At which strain along [111] under uniaxial stress does the minimum optical phonon frequency of InP (zinc blende) reach 329 cm⁻¹, give or take 1 cm⁻¹? Calculations with GFN1-xTB in tblite can answer that. Results can be obtained for -2, -1, +1 and +2 % and nothing in between.

We start at +2 % and get 324 cm⁻¹. The opening run sat at one end of the range of settings, and its value was too low. With only one direction left to explore, we move to +1 %, which produces 329 cm⁻¹. This is close enough to the target of 329 cm⁻¹, and the search stops.